The question was what share of Ti replaced by La brings the lattice parameter c of TiO2 (rutile) to 3.026 Å, give or take 0.020 Å. I searched for the answer with r2SCAN+rVV10 in the unnamed code. I can't choose the setting freely. The runs can be done at 0, 6.25, 12.5 and 25 % and at no other values.

My first run, at 25 %, gave 3.310 Å.

The value from my first run was too high, and that run had used the last setting available in that direction. That left one side only, so I tried 12.5 % and got 3.067 Å.

I was heading the right way but hadn't reached the target, so I tried 6.25 % next. The result was 3.013 Å.

Close enough to the target, so I stopped here.

From an interpolation between the runs, I'd put the point of exactly 3.026 Å at roughly 7.75 %.

Below are all the runs I just described, in the order I made them.

```
share replaced (%)	c (Å)
25	3.310
12.5	3.067
6.25	3.013
```